This search asks which biaxial strain in the (001) plane gives Mg5Cd2O7 (I4/mmm) a strain normal to the plane of 1.60 %, within 0.30 %. The calculations are done with PBE in VASP 6.6.1. Runs can be done at -3, -1.5, +1.5 and +3 %, but not at any setting in between or beyond.

The search begins at +3 %, with a result of -2.42 %.

Physics helps here: a crystal that is stretched in a plane usually gets thinner across it. As the current value is too low, we move to -1.5 %. The result is 1.41 %. That is close enough to the target of 1.60 %, so the search ends after two runs.